Which of 15 elemental crystals has a maximum zone-centre phonon frequency without LO shift of 176.01 cm⁻¹, within 8.00 cm⁻¹? To find out, we calculate the maximum zone-centre phonon frequency without LO shift for one candidate after another with PET-OMat-S in UPET.

The table below collects the volume per atom for every candidate, taken from earlier calculations.

| candidate | volume per atom (Å³) |
|---|---|
| In (P6_3/mmc) | 27.632 |
| Ta (hcp) | 18.766 |
| Hf (hcp) | 22.408 |
| Al (hcp) | 16.511 |
| Sn (diamond) | 36.831 |
| Ru (hcp) | 13.770 |
| Au (P6_3/mmc) | 17.960 |
| Lu (hcp) | 29.511 |
| Hf (P6/mmm) | 22.257 |
| Sb (I4_1/amd) | 29.470 |
| Gd (hcp) | 32.687 |
| Ni (hcp) | 10.813 |
| Au (hcp) | 17.976 |
| Si (Cmcm) | 22.013 |
| Te (P3_121) | 35.177 |

Since earlier results for elemental crystals show that those with a larger volume per atom mostly have a lower maximum zone-centre phonon frequency without LO shift, we let the volume per atom guide which candidate comes next.

For Ru, the first candidate, the calculation yields 247.31 cm⁻¹. Because the result is too high, we choose Ta next, whose volume per atom of 18.766 Å³ is larger. Its value is 181.32 cm⁻¹. Since the result agrees with the target value, 176.01 cm⁻¹, within the tolerance, this is the crystal we wanted.